# Screening films with (001) faces by ionisation energy

The target is an ionisation energy of 4.92 eV with a tolerance of 0.10 eV, among 17 films with (001) faces. Calculations use PBEsol in VASP, one candidate at a time. The mean nearest-neighbour distance of every candidate is known from earlier calculations and listed below.

| candidate | crystal structure | film | mean nearest-neighbour distance (Å) |
|---|---|---|---|
| ZrTiO4(001) | C2/m | 7.2 Å | 1.9262 |
| MgTa2O6(001) | P4_2/mnm | 4.6 Å | 1.8735 |
| KSbF6(001) | Fm-3m | 13.6 Å | 1.9925 |
| BaTiAg2Se4(001) | I222 | 12.6 Å | 2.5497 |
| BaZrS3(001) | Pnma | 10.4 Å | 2.5916 |
| Al4GeO8(001) | C2/m | 22.7 Å | 1.7937 |
| Na3PS3O(001) | – | 14 Å, O at the surface | 2.2400 |
| Zr2N2O(001) | Pnma | 12.6 Å | 2.1006 |
| GaInO3(001) | C2/m | 11.8 Å | 1.8959 |
| GeO2(001) | P4_12_12 | 9.0 Å | 1.7220 |
| KSbS2(001) | C2/c | 11.7 Å | 2.6024 |
| ZnSi2SnO6(001) | C2/c | 10.2 Å | 1.6969 |
| TiMoN2O2(001) | C2/m | 18.9 Å | 1.8426 |
| SnO2(001) | Fd-3m | 8.9 Å | 2.0777 |
| OsSe2(001) | Pa-3 | 5.9 Å | 2.4018 |
| YWN3(001) | C2/c | 5.8 Å | 1.9363 |
| MgGeO2(001) | Pnma | 5.0 Å | 1.8837 |

In earlier results on films with (001) faces, the ionisation energy was mostly lower for those with a larger mean nearest-neighbour distance. This trend guides the choice. We begin with ZrTiO4(001). Its ionisation energy comes out as 6.24 eV. The last result is above the target, so Na3PS3O(001) follows, whose mean nearest-neighbour distance of 2.2400 Å is larger. It yields 4.88 eV. Na3PS3O(001) gives 4.88 eV and thus meets the target of 4.92 eV.